A search among crystals that contain nitrogen for a given minimum direct gap

Calculations with r2SCAN in VASP 6.6.1, one candidate at a time, are to find which of 9 crystals that contain nitrogen has a minimum direct gap of 5.2 eV within 0.2 eV. The crystal structures had been relaxed beforehand with rev-vdW-DF2.

Each candidate's mean atomic mass, known beforehand, is given below.

```json
[
  {"candidate": "Ga2B2AsN3 (P-6m2)", "mean atomic mass (u)": 34.8},
  {"candidate": "BN (R3m)", "mean atomic mass (u)": 12.4},
  {"candidate": "HgSbI2N (Amm2)", "mean atomic mass (u)": 118.0},
  {"candidate": "BN (Fmm2)", "mean atomic mass (u)": 12.4},
  {"candidate": "In3B5N8 (Pmm2)", "mean atomic mass (u)": 31.9},
  {"candidate": "Al2B2AsN3 (P-6m2)", "mean atomic mass (u)": 24.1},
  {"candidate": "B2PN (P-6m2)", "mean atomic mass (u)": 16.7},
  {"candidate": "AlBN2 (C2/m)", "mean atomic mass (u)": 16.5},
  {"candidate": "ScBN2 (Cm)", "mean atomic mass (u)": 20.9}
]
```

Among crystals that contain nitrogen, a higher mean atomic mass has mostly come with a smaller minimum direct gap in earlier results, which guides the selection.

1. The first candidate is ScBN2, with a minimum direct gap of 1.5 eV.
2. Since the result is too low, BN (R3m) is taken next, with its lower mean atomic mass of 12.4 u. It gives 5.4 eV.

This is the crystal in question, and no further candidates need be examined.